## Screening crystals that contain lanthanum for a chosen value of the elastic constant C11

Among 13 crystals that contain lanthanum, the aim is to find one with an elastic constant C11 of 86 GPa, within 4 GPa, calculating one candidate at a time with PBE in CP2K. For each candidate, the volume per atom is already known from earlier calculations and is given in the following table.

| candidate | volume per atom (Å³) |
|---|---|
| LaP (rock salt) | 27.870 |
| La3Sn (Cu3Au type) | 33.200 |
| LaAgBiSb (P4/nmm) | 28.274 |
| LaPd3 (Cu3Au type) | 19.245 |
| LaSb (rock salt) | 35.272 |
| LaLuO3 (P6_3/mmc) | 16.495 |
| LaPd2Sn (P4/mmm) | 22.283 |
| LaPt2Sn (P4/mmm) | 22.241 |
| LaPtBi (half-Heusler) | 28.562 |
| LaSe (rock salt) | 28.660 |
| LaSn3 (Cu3Au type) | 28.727 |
| LaScO3 (P-6m2) | 18.975 |
| LaIn3 (Cu3Au type) | 27.857 |

The choice of the next candidate draws on earlier results for crystals that contain lanthanum: there, a larger volume per atom mostly accompanies a lower elastic constant C11. A first calculation for LaLuO3 yields 215 GPa. The result is too high, so the next candidate should have a larger volume per atom: La3Sn, at 33.200 Å³, which gives 62 GPa. A straight line through the last two results puts the target at a volume per atom of about 30.580 Å³. Of the candidates left, LaSn3 comes nearest at 28.727 Å³, and it gives 74 GPa. From a straight line through the last two points, a volume per atom of about 24.254 Å³ should meet the target. The nearest candidate left is LaPd2Sn, at 22.283 Å³, giving 126 GPa. Drawing a straight line through the last two results places the target near a volume per atom of 27.240 Å³. The closest remaining candidate is LaIn3, with 27.857 Å³, which yields 83 GPa. Here the tolerance is met, and this crystal is the one that was looked for.